Determination of the isotropic strain at which PdCl2 (fluorite) attains a prescribed shortest interatomic distance

The aim is to find the isotropic strain that brings the shortest interatomic distance of PdCl2 (fluorite) to 2.716 Å, within 0.006 Å. This is done by a sequence of calculations with PBE in the unnamed code. The settings open to calculation are restricted to -0.8, 0, +1.12, +3.02 and +3.25 %.

The search is begun at 0 %, where 2.737 Å is obtained.

The value obtained so far is too high. Since stretching the lattice lengthens the bonds, the next run is made at −0.8 %, which gives 2.715 Å.

With this result the target of 2.716 Å is reached within the tolerance, and the search is ended.

By interpolation between the calculated points, exactly 2.716 Å would be obtained at about −0.764 %.